**Determination of the strain along [010] under uniaxial stress that gives GaAlP2 (Cm) a specified volume per atom**

The question considered here is the strain along [010] under uniaxial stress at which GaAlP2 (Cm) attains a volume per atom of 20.77 Å³, with a tolerance of 0.01 Å³. Calculations with SevenNet-0, carried out in SevenNet, are used to answer it. Calculations are available only at -2.25, -1.5, -0.75 and 0 %.

The search begins at -2.25 %, where the result is 20.70 Å³.
The value obtained so far is too low. Since stretching a crystal usually gives it more volume, the next setting is -1.5 %, which gives 20.77 Å³.
The value is thus close enough to the target of 20.77 Å³, and the search concludes.